So for YClO (P4/nmm), we're looking for the biaxial strain in the (001) plane where the static permittivity comes out at 16.8, within 0.5. The runs are PBEsol, done in VASP. We can't pick any setting we like. We can run at -1.5, 0, +1.5 and +3 %, and only there.

Start with −1.5 %. It comes out at 15.0. The first run used the extreme setting. Its value came out too low. That leaves one direction. We try +1.5 % and get 19.5.

The straight line through the last two results reaches the target near −0.3 %. So next is 0 %, the closest we have. That gives 16.8. That is close enough to 16.8. The search is done after three runs.

Let's put all the runs in one table, first to last.

```
strain (%)  static relative permittivity
−1.5                                15.0
1.5                                 19.5
0                                   16.8
```